Which of 12 crystals of space group R3m has a mean nearest-neighbour distance of 2.8185 Å, within 0.0300 Å? The mean nearest-neighbour distance is calculated with TPSS in VASP, one candidate at a time. The mean atomic mass is already known for each candidate:

| candidate | mean atomic mass (u) |
|---|---|
| Tl3AsS3 | 112.0 |
| SiPb3 | 162.4 |
| MgHgTeSe | 107.9 |
| ZrHf2CN | 94.8 |
| YInN2 | 57.9 |
| B2SbN | 39.3 |
| Zn2TeS | 72.6 |
| SiGe3 | 61.5 |
| Cd2SnPb2S5 | 91.8 |
| GaInN2 | 53.1 |
| InBSb2 | 92.3 |
| SiSn3 | 96.1 |

Among crystals of space group R3m, a higher mean atomic mass has mostly gone with a larger mean nearest-neighbour distance in earlier results. The choice of the next candidate relies on this, within crystals of space group R3m only.

Starting with SiGe3, the calculated mean nearest-neighbour distance is 2.4371 Å.

The next candidate, SiSn3, has a higher mean atomic mass of 96.1 u and gives 2.6852 Å.

Linear estimate: a mean atomic mass of about 114.7 u. The nearest remaining candidate, Tl3AsS3 (112.0 u), gives 2.6152 Å.

Contrary to the rule of thumb, Tl3AsS3 moves the result away from the target, which shows that the mean atomic mass is not the only factor. The search continues. The next candidate, SiPb3, has a higher mean atomic mass of 162.4 u and gives 2.7972 Å.

This crystal is the one that was looked for. No further candidates are checked.